A search was made for the thickness of a film with (0001) faces that brought the mean nearest-neighbour distance of Al3Cu2 (P-3m1) to 2.508 Å, within 0.002 Å, using calculations with PET-OMAD-S in UPET 0.3.1. No settings other than 5.1, 10.1, 15.2 and 20.2 Å could be used for the runs.

A first calculation was carried out at 15.2 Å and gave 2.472 Å. The value was below the target. To establish the direction of change, a second run was made at 20.2 Å, and it gave 2.468 Å.

As the last step led away from the target, the next calculation was carried out at 10.1 Å, yielding 2.481 Å. Continuing in the same direction, the next calculation was carried out at 5.1 Å and gave 2.508 Å. As this was within the tolerance, the search stopped at that point.